Selecting among crystals of space group P4/mmm by elastic constant C11

To find a crystal among 10 crystals of space group P4/mmm with an elastic constant C11 of 277.93 GPa to within 10.00 GPa, sequential SevenNet-l3i5+D3(BJ) calculations were carried out in SevenNet 0.13.0.

Earlier calculations had provided the formation energy for every candidate, as summarised in the following table.

```
candidate  formation energy (eV/atom)
RbNaTa2O6                     -2.6632
Ba2ZrSnO6                     -2.8312
Ba2TaAlO6                     -3.0364
BaCaSn2O6                     -2.2523
RbN3                          -0.2701
TaAlPb2O6                     -2.2685
Ca2TaAlO6                     -3.0811
CsRbCl2                       -2.0760
Sr2ScTaO6                     -3.2273
Ca2TiSiO6                     -3.0520
```

Earlier results for crystals of space group P4/mmm showed that those with a higher formation energy mostly had a lower elastic constant C11. This trend guided the choice of candidates.

We began with RbNaTa2O6, which gave 420.86 GPa. This result was too high, so a crystal with a higher formation energy was taken next: CsRbCl2, with -2.0760 eV/atom, gave 31.48 GPa. From a straight line through the two latest results, the target was expected near a formation energy of -2.4477 eV/atom. We therefore calculated TaAlPb2O6, with -2.2685 eV/atom, and obtained 330.62 GPa. Drawing a straight line through the last two results gave an estimated formation energy of about -2.2346 eV/atom. The closest remaining candidate was BaCaSn2O6, with -2.2523 eV/atom, which gave 284.22 GPa. The search among crystals ended here, as this candidate matched the target within the tolerance.